Adjusting pressure to reach a specified density in Li2HfPbSe4 (Pmm2)

For Li2HfPbSe4 (Pmm2), the pressure is varied until the density comes to 6.900 g/cm³, within 0.030 g/cm³. The calculations use LDA in SIESTA. The choice of setting is restricted to 0, 1, 2 and 3 GPa.

Run 1, at 0 GPa: 6.652 g/cm³. Value too low. The correction follows from the fact that pressure raises the density, so 1 GPa is run next and gives 6.816 g/cm³.

The last step went in the right direction but not far enough. The next run, at 3 GPa, goes further and gives 7.103 g/cm³. A linear estimate from the last two runs puts the target near 1.6 GPa. The next run is at 2 GPa, the closest setting available, and gives 6.967 g/cm³. No setting meets the tolerance. 1 GPa and 2 GPa are neighbours and bracket the target of 6.900 g/cm³, but neither result is close enough. The closest is 2 GPa, with 6.967 g/cm³. Linear interpolation between the two reaches 6.900 g/cm³ at about 1.6 GPa.